Task: find the biaxial strain in the (0001) plane at which the minimum direct gap of GaIn3O6 (R3) reaches 3.219 eV, within 0.006 eV. Each run calculates the minimum direct gap with HSE06 in VASP 6.6.1. Geometries were relaxed with PBEsol in a preceding step. Each run must use one of the following settings: -2.4, -1.6, -0.8 and 0 %.

At 0 %, the first calculation gives 3.124 eV.

The value from the first run, made at an end of the range, is too low. The settings left all lie on one side. The next run uses −1.6 % and yields 3.215 eV.

With this result inside the tolerance, the search for 3.219 eV is complete.